**Setting the pressure of InBi (P4/nmm) by variation of biaxial strain in the plane normal to [001]**

A search was made for the biaxial strain in the plane normal to [001] that brought the pressure of InBi (P4/nmm) to -0.7 GPa, within 0.1 GPa, using calculations with PBE+D3(BJ) in the unnamed plane-wave code. No settings other than -3.27, +0.83, +1.21 and +3.82 % could be used for the runs.

At -3.27 %, the initial calculation yielded 1.0 GPa. The current value was too high, and because stretching a crystal lowers the pressure in it, the search turned to the side this implied. At +0.83 % the result was -0.3 GPa. A linear estimate from the last two runs placed the target near +2.09 %. The run was made at the closest available setting, +1.21 %, and gave -0.4 GPa. Continuing in the same direction, the next calculation was carried out at +3.82 % and gave -1.1 GPa. Although the settings +1.21 % and +3.82 % were neighbours whose results enclosed the target of -0.7 GPa, neither result fell within the tolerance. The nearest value, -0.4 GPa, came from +1.21 %. A linear estimate between the two put the target at about +2.33 %.